Which of 16 crystals that contain indium has an effective hole mass of 2.540 mₑ within 0.030 mₑ? Effective hole mass is calculated one candidate at a time with PBE+D3(BJ) in SIESTA.

Earlier calculations give the band gap of each candidate:

<table>
<tr><th>candidate</th><th>structure</th><th>band gap (eV)</th></tr>
<tr><td>Al4In3As4P3</td><td>R3m</td><td>1.0</td></tr>
<tr><td>AlGaIn2Se2S2</td><td>Pm</td><td>1.1</td></tr>
<tr><td>AlGa9In2Se12</td><td>P31m</td><td>0.9</td></tr>
<tr><td>Al2GaIn3Se4S2</td><td>Cm</td><td>1.0</td></tr>
<tr><td>In4Se3S</td><td>Cm</td><td>0.3</td></tr>
<tr><td>ZnIn4HgS8</td><td>F-43m</td><td>1.0</td></tr>
<tr><td>Ga4In4As3P5</td><td>Cm</td><td>0.5</td></tr>
<tr><td>Al2In3As3P2</td><td>R3m</td><td>0.6</td></tr>
<tr><td>Al3Ga2InSe4S2</td><td>Cm</td><td>1.2</td></tr>
<tr><td>AlGa4In3Se8</td><td>P3m1</td><td>0.7</td></tr>
<tr><td>GaInS2</td><td>P-3m1</td><td>1.1</td></tr>
<tr><td>GaInS2</td><td>P-6m2</td><td>1.1</td></tr>
<tr><td>Al3InO6</td><td>Cm</td><td>2.9</td></tr>
<tr><td>ZnIn2Te2Se2</td><td>Fmm2</td><td>0.4</td></tr>
<tr><td>In2HgS4</td><td>spinel</td><td>0.6</td></tr>
<tr><td>InBSbP</td><td>R3m</td><td>0.6</td></tr>
</table>

Among crystals that contain indium, those with a larger band gap have mostly had a larger effective hole mass in earlier results, which guides the search. First candidate: GaInS2 (P-6m2), 0.356 mₑ. Since the result falls short, the next pick has a larger band gap: Al3InO6 at 2.9 eV, yielding 2.551 mₑ. Close enough to 2.540 mₑ, so this is the crystal sought.